The substitution energy of germanium-doped crystals that contain nitrogen: a targeted screening

Which of 12 germanium-doped crystals that contain nitrogen has a substitution energy of 0.816 eV, within 0.200 eV? We calculate the substitution energy one candidate at a time with MACE-MPA-0 in MACE.

The change in volume per atom of each candidate is known from earlier calculations and is listed in the following table.

```
candidate   crystal structure                      defect  change in volume (%)
Mg2InPN4               Pmn2_1  Ge-doped, cell of 64 atoms                −1.089
B2PN                      R3m  Ge-doped, cell of 28 atoms                 0.452
Sc5InN6                  Cmmm  Ge-doped, cell of 24 atoms                 6.874
Al4GaInN6                P3m1  Ge-doped, cell of 36 atoms                 1.031
AlGa5N6                  P3m1  Ge-doped, cell of 48 atoms                 3.173
Zr3Si3N8                   R3  Ge-doped, cell of 28 atoms                 5.219
Al2PN                    R-3m  Ge-doped, cell of 28 atoms                 3.188
Al4P3N                  P-43m  Ge-doped, cell of 32 atoms                 0.673
Ga6SbAs3PN                 Cm  Ge-doped, cell of 48 atoms                 0.061
ScInN2                     Cm  Ge-doped, cell of 36 atoms                 3.193
Ga6PN5                   P3m1  Ge-doped, cell of 36 atoms                 4.918
YScAl4N6                   Cm  Ge-doped, cell of 36 atoms                 4.096
```

Among germanium-doped crystals that contain nitrogen, a larger change in volume per atom has mostly gone with a higher substitution energy in earlier results, which helped direct the search. The search starts with Ge-doped Sc5InN6, for which the substitution energy is 5.588 eV. The result is above the target, so Ge-doped Al4P3N, with a smaller change in volume per atom of 0.673 %, is calculated next and gives 1.806 eV. From the last two results, a linear estimate suggests a change in volume per atom of about −0.950 %. Among the remaining crystals, Ge-doped Mg2InPN4 (−1.089 %) lies nearest and gives 0.117 eV. A straight line through the last two results puts the target at a change in volume per atom of about −0.360 %. Of the remaining candidates, Ge-doped Ga6SbAs3PN comes closest (0.061 %), and it gives 0.877 eV. This is the crystal that was sought, and the search ends here.